## A search over share of Al replaced by Ga for a chosen mean nearest-neighbour distance of AlN (zinc blende)

The aim was to find the share of Al replaced by Ga at which the mean nearest-neighbour distance of AlN (zinc blende) reached 1.968 Å, within 0.003 Å. This was done with PBE calculations in Quantum ESPRESSO. Runs could be performed only at 0, 25, 50, 87.5 and 100 %.

A first run was made at 25 % and gave 1.916 Å.

The value lay below the target, but one run did not indicate the direction of change. A second run at 87.5 % gave 1.948 Å.

The change had been in the right direction but too small, so 100 % was tried next and gave 1.969 Å.

This was within the tolerance, and the search ended there.